Which of 11 crystals that contain aluminium has an elastic constant C11 of 501.34 GPa, within 10.00 GPa? I calculate the elastic constant C11 candidate by candidate with PBEsol in VASP. Known values of the volume per atom, from earlier calculations, for each candidate:

| candidate | structure | volume per atom (Å³) |
|---|---|---|
| AlBO3 | R-3c | 7.9 |
| AlGaIn2N4 | P-42m | 13.0 |
| NbAl3Ni2 | P4/mmm | 13.2 |
| AlGaS5 | I-4 | 20.0 |
| ZnAlGaSe4 | I-4 | 23.6 |
| NbAlPb2O6 | Fm-3m | 12.0 |
| AlSnS2F | P4/mmm | 16.7 |
| AlGaSe3 | R3c | 20.8 |
| AlCuAu2 | I-4m2 | 14.9 |
| TiAl2Ru3 | P-3m1 | 13.5 |
| Al3CuP2S2 | P-4m2 | 19.3 |

In earlier results for crystals that contain aluminium, the ones with a larger volume per atom have mostly shown a lower elastic constant C11. This guides which candidate I try next.

The first candidate is AlGaIn2N4, which gives 219.78 GPa. Since the result falls short of the target, I choose AlBO3, with a smaller volume per atom of 7.9 Å³. It yields 506.82 GPa. This is the crystal sought. The search is complete.